The question was what biaxial strain in the (001) plane brings the mean nearest-neighbour distance of GaInAs2 (P-4m2) to 2.518 Å, give or take 0.001 Å. I searched for the answer with PBE+D3(BJ) in CP2K 2026.2. I can't choose the setting freely. The runs can be done at -1.5, -0.75, 0, +0.75 and +1.5 % and at no other values.

At −0.75 %, the first result was 2.525 Å.

The value so far was too high. Since stretching a crystal usually moves its atoms apart, I knew which side to go to, and the next run at −1.5 % gave 2.518 Å. Close enough to the target, so I stopped here.